The biaxial strain in the (001) plane needed for a given density of In2CO (P4/mmm)

The question here is at which biaxial strain in the (001) plane the density of In2CO (P4/mmm) reaches 7.988 g/cm³, within 0.020 g/cm³. Calculations with MACE-MPA-0 in MACE 0.3.16 answer it. Since the calculations can only be done at -2, -1, 0, +1 and +2 %, the question really comes down to which of these settings gets closest.

At 0 %, the starting point, the result is 7.810 g/cm³. The current result is too low, and stretching a crystal usually lowers its density. Putting those two together, the next setting to try was −1 %. It gave 7.905 g/cm³. From the last two runs, a linear estimate gives about −1.9 %. Taking the nearest available setting, −2 %, the result is 8.001 g/cm³. That meets the target: at −2 % the value is 8.001 g/cm³, close enough to 7.988 g/cm³. It took three runs in all.